One of 14 crystals of space group I4/mmm with a density of 4.5 g/cm³, within a tolerance of 0.5 g/cm³, is sought. The candidates are calculated in turn with PET-OMat-S, using UPET. The candidates are listed below together with their mean atomic mass, which is already known.

| candidate | mean atomic mass (u) |
|---|---|
| BaMnBiP | 108.06 |
| VPt8 | 179.06 |
| LaB2 | 53.51 |
| Li6VBr4Cl4 | 36.93 |
| Sb2TeS2 | 87.05 |
| FeNi3 | 57.98 |
| FeCo2Ni2 | 58.22 |
| BaIr2B2 | 108.68 |
| ZnFeRuGe | 73.73 |
| CaMn2Pb2 | 112.87 |
| Ta2W | 181.91 |
| HoRu2Ge2 | 102.47 |
| Nb2Cu3 | 75.29 |
| In4Cu3 | 92.85 |

Among crystals of space group I4/mmm, earlier results indicate that the density is mostly higher where the mean atomic mass is higher. The candidates are selected with this in mind.

1. A value of 6.5 g/cm³ results for BaMnBiP, the first candidate.
2. Since the value exceeds the target, a candidate with a lower mean atomic mass is chosen, namely Sb2TeS2 (87.05 u). The calculation yields 5.6 g/cm³.
3. A linear estimate from the last two results puts the target at a mean atomic mass of about 61.37 u. The closest remaining candidate is FeCo2Ni2 (58.22 u), for which 8.8 g/cm³ is obtained.
4. Against the expectation from the rule of thumb, the value for FeCo2Ni2 lies further from the target. It follows that the mean atomic mass is not all that matters, and further candidates are examined. A crystal with a lower mean atomic mass is needed because the last value is too high. The choice falls on Li6VBr4Cl4 (mean atomic mass 36.93 u), which gives 3.0 g/cm³.
5. A straight line through the last two points meets the target at a mean atomic mass of about 42.44 u. The candidate nearest to this among those left is LaB2 (53.51 u), which gives 4.7 g/cm³.

The result lies within the tolerance of the target, so this is the crystal that was looked for, and the search is concluded after five runs.